### Locating the biaxial strain in its plane at which ZnCl2 (single layer) attains a target mean nearest-neighbour distance

This search seeks the biaxial strain in its plane for which ZnCl2 (single layer) has a mean nearest-neighbour distance of 2.4355 Å, with a tolerance of 0.0010 Å. Each run is an LDA calculation performed in CP2K. Calculations are available only at the following settings: -0.75, 0, +0.75 and +1.5 %.

The search begins at +0.75 %, where the result is 2.4285 Å. The result up to this point is too low. Given that stretching a crystal usually moves its atoms apart, the setting +1.5 % is examined next. It gives 2.4351 Å. This value satisfies the tolerance, and the search therefore ends.